Minimum optical phonon frequency of Li2O (antifluorite) and the shear strain between [001] and [110] required for a given value

Calculations with PBEsol in VASP are carried out at several values of the shear strain between [001] and [110] until the minimum optical phonon frequency of Li2O (antifluorite) lies within 0.9 cm⁻¹ of 445.1 cm⁻¹. The available runs are limited to the settings 0, +0.75, +1.5 and +2.25 %.

At 0 %, the starting point, the result is 450.6 cm⁻¹. At the extreme setting used first, the value was too high. This leaves only the settings on one side to be tried. The run at +1.5 % gives 438.7 cm⁻¹. The straight line through the two most recent results meets the target at about +0.69 %. The nearest possible setting is +0.75 %, and it gives 444.9 cm⁻¹. That result lies within the tolerance, and the search is complete.

The runs described above are listed below in the order in which they were carried out.

```
strain (%)  min. optical phonon at Γ (cm⁻¹)
0                                     450.6
1.5                                   438.7
0.75                                  444.9
```